At which pressure does the lattice parameter a of Pd (fcc) reach 3.8696 Å, within 0.0020 Å? Calculations with MEAM in LAMMPS answer this. The choice is limited to 0, 1.5, 3, 4.5 and 6 GPa, since these are the only settings at which runs can be made.

Starting at 4.5 GPa, the calculation gives 3.8612 Å. It is known that pressure usually shortens the lattice parameters. As the value obtained so far is too low, the search moves to 3 GPa, and the result there is 3.8701 Å.

This is within the tolerance of the target, so the search ends after two runs. An interpolation between the runs places the exact value of 3.8696 Å at about 3.08 GPa.